## Target electron affinity of AlP (zinc blende) via control of thickness of a film with (110) faces

Target: electron affinity of AlP (zinc blende) equal to 3.795 eV, tolerance 0.030 eV. Variable: thickness of a film with (110) faces. Method: PBE. Program: CP2K. Runs are available only at the following settings: 3.9, 7.8, 11.7 and 15.6 Å.

At 15.6 Å, the calculated value is 4.443 eV. First run: boundary setting, value too high. Consequently only one direction is open. The next run, with 7.8 Å, returns 4.302 eV. The change was in the right direction but too small. Continuing to 3.9 Å gives 3.775 eV. The tolerance is met. No further runs are made.